## Which thickness of a film with (101) faces yields the wanted minimum direct gap in BaSrH4 (P4/mmm)

Which thickness of a film with (101) faces gives BaSrH4 (P4/mmm) a minimum direct gap of 1.48 eV? A deviation of up to 0.06 eV is accepted. The minimum direct gap is calculated with PBEsol in Quantum ESPRESSO. Before these calculations, each structure was relaxed with PBE. The available settings are 3.5, 7.1, 10.6 and 14.1 Å. No others can be computed.

We start at 14.1 Å and get 1.30 eV. The result is too low, and the first run sat at the edge of the range. So only one direction is left. Running 7.1 Å gives 1.96 eV.

The target lies between the results at 7.1 Å and 14.1 Å. So we try 10.6 Å, between them. It gives 1.48 eV. This meets the target, 1.48 eV, within the tolerance. The search took three runs.